Which pressure gives SiO2 (rutile) a lattice parameter c of 2.681 Å? A deviation of up to 0.001 Å is accepted. The lattice parameter c is calculated with PBE in ABINIT. Runs are possible only at 0, 2.5, 5 and 7.5 GPa.

At 0 GPa, the result is 2.689 Å.

So far the result is too high. We know that pressure usually shortens the lattice parameters. That points to 2.5 GPa, which gives 2.685 Å.

A straight line through the last two results points to 5.0 GPa. The nearest setting we can use is 5 GPa. It gives 2.681 Å.

This meets the target, 2.681 Å, within the tolerance. The search took three runs.